# Finding the pressure at which MoSi2 (I4/mmm) reaches a target Drude plasma energy

At what pressure is the Drude plasma energy of MoSi2 (I4/mmm) 2.589 eV, to within 0.009 eV? We find out with PBEsol calculations in VASP 6.6.1. Runs are possible only at 0, 3, 6 and 12 GPa.

At 0 GPa, the first result is 2.403 eV. The first run sits at an end of the available range, and its value is too low. This leaves settings on one side only. The next run uses 6 GPa and gives 2.502 eV.

A straight line through the last two runs reaches the target near 11.3 GPa. The nearest available setting is 12 GPa, which gives 2.587 eV. The value falls within the tolerance. No further run is needed.